## Which of the crystals of two elements meets the maximum zone-centre phonon frequency without LO shift target

Target: a maximum zone-centre phonon frequency without LO shift of 1520 cm⁻¹, within 20 cm⁻¹, among 11 crystals of two elements. Calculations run one candidate at a time, with Tersoff in LAMMPS.

Each candidate and its volume per atom, computed earlier:

```
candidate        volume per atom (Å³)
Si3C (P-4m2)                     14.3
SiGe (R-3m)                      21.3
SiGe3 (P2_1/m)                   21.9
Si5Ge3 (P3m1)                    21.0
SiC (Pnnm)                       10.3
GaAs (wurtzite)                  22.6
Si9Ge (I-4)                      20.3
Si3Ge2 (C2/m)                    21.0
Si5Ge7 (Cm)                      21.5
SiGe7 (P-43m)                    22.3
Si11Ge (Pmm2)                    20.2
```

Guide for the choice: in earlier results for crystals of two elements, volume per atom and maximum zone-centre phonon frequency without LO shift mostly move in opposite directions, a larger volume per atom with a lower maximum zone-centre phonon frequency without LO shift.

SiGe3 is calculated first and gives 494 cm⁻¹. That is below the target, so the next candidate should have a smaller volume per atom: SiC, whose volume per atom is 10.3 Å³. It gives 1521 cm⁻¹. Close enough to 1520 cm⁻¹, so this crystal is the one looked for.